The goal is the biaxial strain in the (001) plane at which Si2GeC (P-4m2) has a density of states near the Fermi level of 0.220 states/eV per atom, to within 0.006 states/eV per atom. Each run uses SCAN in GPAW 26.7.0. The geometries come from an earlier relaxation with PBE. Runs are possible only at -2, -1, 0, +1 and +2 %.

A first calculation at +2 % gives 0.106 states/eV per atom.

The result is too low, and the first run sat at the edge of the range. So only one direction is left. Running +1 % gives 0.136 states/eV per atom.

A linear estimate from the last two points gives about -1.8 %. We run the closest available setting, -2 %, and get 0.219 states/eV per atom.

That is within the tolerance, so no further run is needed. Total: three runs.